Selecting among crystals of space group Pbam by effective electron mass

Which of 11 crystals of space group Pbam has an effective electron mass of 0.14 mₑ, within 0.02 mₑ? We answer this by calculating the effective electron mass of one candidate after another with PBEsol in VASP. Values of minimum direct gap for all candidates, known from earlier calculations, are collected in the table below.

| candidate | minimum direct gap (eV) |
|---|---|
| Cs2HgSe2 | 1.89 |
| Sr2PbO4 | 1.66 |
| Ta2S5 | 0.58 |
| Zn2SnO4 | 1.29 |
| K5AuI2O2 | 2.06 |
| Al2Ga2Bi2Se9 | 0.48 |
| Zn2SiO4 | 2.30 |
| K4PbI6 | 3.06 |
| Ba2PbO4 | 1.61 |
| Al4Bi2O9 | 2.68 |
| Cs2HgS2 | 2.28 |

Among crystals of space group Pbam, a larger minimum direct gap mostly goes with a larger effective electron mass, according to earlier results. The search uses this trend.

The calculation begins with Ba2PbO4 and yields 0.42 mₑ. Being above the target, the result calls for a smaller minimum direct gap. The next candidate, Ta2S5 at 0.58 eV, gives 0.40 mₑ. Since the result exceeds the target, the next candidate has a smaller minimum direct gap. This is Al2Ga2Bi2Se9 (0.48 eV), which gives 0.14 mₑ. It is the crystal that was looked for, and the search ends here.